**Which biaxial strain in the (0001) plane brings SiGe (wurtzite) to the wanted minimum direct gap**

Here is how I looked for the biaxial strain in the (0001) plane that brings the minimum direct gap of SiGe (wurtzite) to 1.538 eV, within 0.020 eV. All runs used HSE06@PBE in GPAW. The crystal structures were relaxed with r2SCAN before these calculations. The setup allows runs at -2.4, -1.6, -0.8 and 0 %, but not at any other setting.

Starting at -0.8 %, the calculation gave 1.228 eV. It came out too low. To find out which way to go, I ran -1.6 % as well and got 1.384 eV. From a linear estimate through the last two runs, the target should be at about -2.39 %. At -2.4 %, the nearest available setting, the result was 1.540 eV. That was close enough, so the search ended after three runs.